### A screen of crystals of space group P-43m for a given Young's modulus

This record asks which of 12 crystals of space group P-43m has a Young's modulus of 45.9 GPa, to within 3.0 GPa. The Young's modulus is calculated for one candidate at a time with MACE-MPA-0 in MACE 0.3.16. The candidates and their volumes per atom, as obtained in earlier calculations, are as follows:

| candidate | volume per atom (Å³) |
|---|---|
| In7Au4Sn | 25.11 |
| Na3LiI4 | 42.76 |
| Na3LiCl4 | 28.35 |
| Li4Zn4As3P | 17.33 |
| La4MgP4O | 24.78 |
| Na3LiBr4 | 33.58 |
| Mg3Ni3As4 | 18.82 |
| LaZn3O4 | 14.87 |
| In4AsP3 | 27.37 |
| Cd4TeSe3 | 31.80 |
| Al4Sb3P | 27.18 |
| Hf4Ni4Si3Ge | 16.17 |

Earlier results for crystals of space group P-43m show that those with a larger volume per atom mostly have a lower Young's modulus, and this guided the choice of candidates.

1. La4MgP4O is calculated first and gives 89.5 GPa.
2. The value is above the target, so Cd4TeSe3 is chosen for its larger volume per atom of 31.80 Å³. Its result is 35.5 GPa.
3. On a linear estimate the target corresponds to a volume per atom of about 30.45 Å³. Among those left, Na3LiCl4 lies closest with 28.35 Å³. Its result is 11.3 GPa.
4. The result for Na3LiCl4 moved away from the target, against the rule of thumb, so volume per atom does not decide the matter on its own. The search continues. With the result too low, the next choice is In7Au4Sn, which has a smaller volume per atom (25.11 Å³). The calculation gives 45.5 GPa.

The search ends with this crystal, whose result is within the tolerance.